Task: find which of 11 crystals that contain chromium has a maximum atomic spin moment of 1.019 μB within 0.090 μB, calculating the maximum atomic spin moment with PBEsol in Quantum ESPRESSO 7.5 for one candidate at a time.

Earlier calculations give the volume per atom of each candidate:

```
candidate	volume per atom (Å³)
Zr5CrN6 (Pmmm)	11.34
CrAgTe2 (P-3m1)	22.89
Ta3NbCr2C6 (Pmm2)	10.31
CrO2 (rutile)	9.31
CrFeAs2 (Pmc2_1)	13.51
NbCr5C6 (Pmmm)	8.80
CrCuS2 (R3m)	15.65
Cr3Fe2O8 (R3m)	10.38
CuCrO2 (C2/m)	10.47
CrMoN2 (P-6m2)	8.95
CrCl2 (Pnn2)	21.50
```

Earlier results for crystals that contain chromium show that those with a larger volume per atom mostly have a larger maximum atomic spin moment. This guides the choice. For CrFeAs2, tried first, the maximum atomic spin moment comes out at 1.155 μB. Above the target, so a smaller volume per atom is needed: Zr5CrN6, at 11.34 Å³, gives 2.267 μB. Zr5CrN6 contradicts the rule of thumb, moving away from the target. The volume per atom is not all that counts, and the search goes on. To come down, the search turns to a smaller volume per atom: NbCr5C6 (volume per atom 8.80 Å³) yields 1.072 μB. The result meets 1.019 μB within the tolerance, and this crystal is the one looked for.